### A search among crystals of three elements for a target mean nearest-neighbour distance

Which of 14 crystals of three elements has a mean nearest-neighbour distance of 1.8895 Å, within a tolerance of 0.0300 Å? To answer this, the mean nearest-neighbour distance of individual candidates is calculated in turn with HSE06 in the unnamed plane-wave code.

Values of the mean atomic mass, available beforehand for every candidate, are collected in the table below.

| candidate | mean atomic mass (u) |
|---|---|
| MgGeP2 (I-42d) | 39.72 |
| GaAlN2 (Cmmm) | 31.18 |
| ZrNiSi2 (Pmn2_1) | 51.52 |
| SnPbO3 (R3m) | 74.78 |
| GaCuSe2 (I-42d) | 72.80 |
| Ge3Pb2C (P3m1) | 107.38 |
| B2AsN (P-4m2) | 27.64 |
| BePbN2 (I-42d) | 61.06 |
| Pd3Rh5Mo (Imm2) | 103.31 |
| Ga3PN2 (Cmc2_1) | 44.69 |
| NiSiGe (P4/nmm) | 53.14 |
| Nb6CoRh (P-4m2) | 89.91 |
| Nb3Co2Cu (P4/mmm) | 76.69 |
| Nb6CN2 (P-31m) | 66.38 |

In selecting candidates, use is made of the observation, based on earlier results for crystals of three elements, that a higher mean atomic mass is mostly associated with a larger mean nearest-neighbour distance.

1. The search begins with Ga3PN2, for which the calculation gives 2.0310 Å.
2. This value is too high, so a crystal with a lower mean atomic mass is considered next: B2AsN, whose mean atomic mass is 27.64 u. It gives 1.7716 Å.
3. Linear estimation from the two latest results indicates a mean atomic mass of about 35.39 u. Of those remaining, GaAlN2 (31.18 u) is the nearest, and it gives 1.8892 Å.

With this result, the crystal sought has been found, the target of 1.8895 Å having been met after three runs.